We sought the biaxial strain in the (001) plane at which the mean nearest-neighbour distance of SnS (Pnma) reaches 2.648 Å, within 0.001 Å, using MACE-MPA-0 calculations in MACE. Runs can be carried out only at -3, -1.5, 0, +1.5 and +3 %, with no intermediate settings.

A first calculation at 0 % gives a value of 2.644 Å.
The result lies below the target. Because the direction of change is not yet known, a second run at −3 % was performed, which gives 2.648 Å.
The result lies close enough to 2.648 Å to fall within the tolerance, and no further runs are needed.